The task is to find, among 8 sheets that contain tin, one with a minimum direct gap of 0.940 eV, give or take 0.080 eV. Each candidate is calculated in turn with vdW-DF-cx in VASP 6.6.1.

The mean nearest-neighbour distance of every candidate is known from previous calculations. Here they are.

```
candidate	form	mean nearest-neighbour distance (Å)
CdSnTe2	single layer	2.82
SnO	single layer	2.14
GeSnS4	single layer	2.47
SnSe2	2 layers	2.72
GeSnO4	single layer	1.98
CdSnS2	single layer	2.50
CdSnSe2	single layer	2.64
GeSnSe4	single layer	2.61
```

In earlier results for sheets that contain tin, those with a larger mean nearest-neighbour distance mostly had a smaller minimum direct gap. This rule shapes which candidate comes next.

The first candidate is SnO. Its minimum direct gap comes out at 2.836 eV.

This is above the target. A candidate with a larger mean nearest-neighbour distance should help, and SnSe2 has one, at 2.72 Å. Its result is 0.893 eV.

This crystal matches 0.940 eV closely enough. The search is over.